Target band gap of H4C5 (P2_1/c) and the corresponding pressure

The question is at which pressure the band gap of H4C5 (P2_1/c) comes to 2.78 eV, within 0.01 eV. It was answered by calculations with rVV10 using the unnamed code. Results can be obtained at 0, 0.5, 1 and 1.5 GPa, and at no other settings.

Initially, a value of 2.93 eV was obtained at 0 GPa.
Since the first run, at the outermost setting, gave too high a value, only one direction was left open. Accordingly, 1 GPa was examined next, and 2.83 eV was obtained.
By a linear estimate, the target is reached at about 1.50 GPa. The run at the nearest setting, 1.5 GPa, yielded 2.79 eV.
The value agrees with the target of 2.78 eV within the tolerance, and the search was therefore stopped after three runs.

In the following table, each run is listed in the order of its execution.

| pressure (GPa) | band gap (eV) |
|---|---|
| 0 | 2.93 |
| 1 | 2.83 |
| 1.5 | 2.79 |